The target was an in-plane stress of 1.84 GPa for CaZn2 (P6/mmm), within 0.20 GPa, reached by varying the biaxial strain in the (0001) plane. The calculations used MACE-MPA-0 in MACE 0.3.16. Runs were possible only at -2, -1, +1 and +2 %.

At -2 %, the first run gave -1.75 GPa. The last value came out too low. As more stretching needs more tensile stress, the appropriate side was clear, and -1 % produced -0.87 GPa.

A straight line through the two latest runs gave about +2.1 % for the target, so the next run was at +2 %, the closest available. It gave 1.71 GPa. That met the target of 1.84 GPa within the tolerance, which closed the search.